The question addressed is which of 8 crystals of space group Pm that contain nitrogen has an electronic permittivity of 4.6, within 0.1. The electronic permittivity is calculated one candidate at a time with PBE in VASP 6.6.1. For each candidate, the band gap has been determined in earlier calculations. These values are collected in the table below.

| candidate | band gap (eV) |
|---|---|
| Ga3AlN4 | 2.2 |
| Si3Ge2SnN8 | 2.3 |
| ScAl7N8 | 3.8 |
| Al7BN8 | 3.9 |
| AlGaInBN4 | 1.4 |
| AlGaB2N4 | 3.8 |
| K2PH4N | 2.1 |
| ScAlB2N4 | 1.9 |

In choosing candidates, use is made of earlier results for crystals of space group Pm that contain nitrogen, in which a lower electronic permittivity was mostly found where the band gap was larger.

A first calculation was made for AlGaInBN4, giving 6.3. Since the result was too high, Si3Ge2SnN8 was chosen next for its larger band gap of 2.3 eV. A value of 5.0 was obtained. The last result lies above the target, which points to a crystal with a larger band gap. ScAl7N8, at 3.8 eV, produces 4.9. That is too high, so the next candidate should have a larger band gap: Al7BN8, with a band gap of 3.9 eV. It gives 4.7. The target of 4.6 is met by this crystal, so the search is ended here.